We search 11 crystals of four elements for a crystal whose minimum direct gap is 4.77 eV to within 0.20 eV. Each candidate is calculated separately with r2SCAN+D3(BJ), using the unnamed code. For each candidate, the mean nearest-neighbour distance is available from earlier calculations:

| candidate | structure | mean nearest-neighbour distance (Å) |
|---|---|---|
| LaTi2CuO6 | P4/mmm | 2.069 |
| Zn5CdTe5O | P3m1 | 2.485 |
| Na4SeSO8 | F222 | 1.777 |
| ZrHf3Se3S5 | Cm | 2.573 |
| BaCaZr2O6 | Imm2 | 2.169 |
| Hf2AlPt2Sb | I-42d | 2.657 |
| Zn4Cd4SeS7 | P3m1 | 2.407 |
| Mo3TeSeS4 | Cm | 2.444 |
| LaYI2O2 | Imma | 2.647 |
| ScInCdO4 | R3m | 2.105 |
| AlGa3InSb5 | R3m | 2.660 |

The choice is guided by earlier results for crystals of four elements, in which a larger mean nearest-neighbour distance mostly goes with a smaller minimum direct gap.

LaTi2CuO6 is the first candidate. Its result is 1.59 eV. The result is too low. Going to a smaller mean nearest-neighbour distance leads us to Na4SeSO8 (mean nearest-neighbour distance 1.777 Å), with a result of 4.74 eV. This crystal therefore meets the target of 4.77 eV, and the search is complete.